Here we search for the shear strain between [1-100] and [11-20] that gives BN (wurtzite) a band gap of 4.832 eV, to within 0.010 eV. The calculations are done with PBEsol, using Quantum ESPRESSO. We cannot choose any setting we like here. The only ones we can run are 0, +1.12, +2.25 and +3.38 %.

We begin at 0 %. This first run gives 4.950 eV.

With +2.25 %, the next run gives 4.855 eV. We chose this setting because the first run, made at one end of the range, gave a value that was too high, which leaves only the settings on one side.

The value moved toward the target without reaching it. The next run goes further, to +3.38 %, and gives 4.806 eV.

The search stops here with no match. A straight line between the results for +2.25 % and +3.38 % reaches 4.832 eV at about +2.8 %, but those two neighbouring settings are the nearest we can use, and neither result is within the tolerance. The closer one is +2.25 %, at 4.855 eV.